This section looks for a maximum gap near the Fermi level of 0.921 eV, to within 0.030 eV, among 11 point defects in crystals that contain cobalt. The maximum gap near the Fermi level of each candidate is computed separately with PBEsol in VASP.

For each candidate, the change in volume per atom from earlier calculations is given in the table.

```
candidate	crystal structure	defect	change in volume (%)
ZnCoO3	R-3	Mg-doped, cell of 40 atoms	0.00
VCoSi	I-4m2	25% Ni, −1% biaxial strain in the (001) plane	0.42
Nb4Co4Sn3Pb	P-43m	Bi-doped, cell of 24 atoms	0.80
Na3In2CoO6	C2/m	5.56% N	0.48
Y2CoAgSb2	R3m	Mg-doped, cell of 24 atoms	1.06
Hf2CoAuSn2	R3m	Ni-doped, cell of 24 atoms	0.21
VCoNiSi3	R3m	14.3% Ru	1.50
NbCoPb	half-Heusler	W-doped, cell of 24 atoms	-0.37
Co3O4	Fd-3m	Mg-doped, cell of 28 atoms	0.99
CoAgO2	P6_3/mmc	Mg-doped, cell of 32 atoms	1.14
ZrCoBi	half-Heusler	12.5% Fe	0.32
```

The choice is guided by earlier results for point defects in crystals that contain cobalt, in which a larger change in volume per atom mostly coincides with a smaller maximum gap near the Fermi level. Starting with Na3In2CoO6 with 5.56% N, the result is 0.680 eV. The result falls short of the target. The next candidate therefore has a smaller change in volume per atom: Mg-doped ZnCoO3 (0.00 %), which gives 0.543 eV. Mg-doped ZnCoO3 does not follow the expected trend: its result moved away from the target. Other factors besides the change in volume per atom matter, and further candidates are calculated. Being below the target, this calls for a smaller change in volume per atom. W-doped NbCoPb, at -0.37 %, gives 0.922 eV. The crystal matches the target value 0.921 eV within the tolerance, which ends the search.